We want the volume per atom of In4SbAs3 (Amm2) at 28.70 Å³, within 0.06 Å³. Calculations with PBEsol in GPAW 26.7.0 tell us which biaxial strain in the (001) plane achieves this. Here the calculation accepts only a few settings, namely -4.5, -3, -1.5 and 0 %.

A first calculation at 0 % gives 29.58 Å³. The last value is too high, and stretching a crystal usually gives it more volume. So we step to -1.5 %, where the calculation returns 29.18 Å³. We fit a straight line to the last two runs and read off about -3.3 %. The run at -3 %, nearest to that, gives 28.74 Å³. With this value inside the tolerance, the search is complete after three runs.

The following table gathers each of these runs in the sequence we performed them.

```
strain (%)  volume per atom (Å³)
0                          29.58
-1.5                       29.18
-3                         28.74
```